The task is to find, among 14 crystals that contain niobium, a crystal with a volume per atom of 15.7 Å³, within 0.5 Å³. Candidates are calculated one after another with PET-OMat-S in UPET.

The table below lists the candidates together with their mean atomic mass, which is already known.

```
candidate           mean atomic mass (u)
TiNb2CN2 (I4/mmm)                  45.62
NbAlO4 (P-42_1m)                   30.65
Cs4NbBiBr12 (R-3m)                 99.58
TaNbC2 (C2)                        74.47
NbGe2Pb2C (P3m1)                  110.76
TiNb5AlRu7 (Amm2)                  89.06
Nb3AsP2 (Fdd2)                     69.26
TaNbS8 (P422)                      53.03
Nb3CN2 (C2/m)                      53.12
Ta3NbSe8 (C2/m)                   105.63
Nb3Ni3Si2GeSn (Pm)                 70.23
HfTaNb2C4 (R3m)                    74.16
NbVCrN3 (P-62m)                    39.64
Ta3Nb3P4N2 (P1)                    81.12
```

Among crystals that contain niobium, a higher mean atomic mass has mostly been found together with a larger volume per atom in earlier results. The search makes use of this.

We begin with HfTaNb2C4, which gives 11.6 Å³. This is too low, so a crystal with a higher mean atomic mass is chosen next: Ta3Nb3P4N2, with a mean atomic mass of 81.12 u. It gives 14.5 Å³. A straight line through the last two results puts the target at a mean atomic mass of about 84.00 u. Of the remaining candidates, TiNb5AlRu7 comes nearest (89.06 u), and it gives 15.6 Å³. This agrees with the target of 15.7 Å³ within the tolerance, which identifies the crystal sought after three runs.